Objective: the biaxial strain in the (0001) plane at which RbNiCl3 (P6_3/mmc) has a density of 3.561 g/cm³, to within 0.009 g/cm³. Method: PBEsol as implemented in VASP. Calculations are available only at the following settings: -3, -2, -1 and 0 %.

An initial run at 0 % gives 3.497 g/cm³. The result so far is too low. Given that stretching a crystal usually lowers its density, −2 % is chosen next and yields 3.617 g/cm³. Taking the last two results as linear gives about −1.1 % for the target. The nearest available setting is −1 %, with 3.556 g/cm³. The target of 3.561 g/cm³ is thus reached within tolerance after three runs.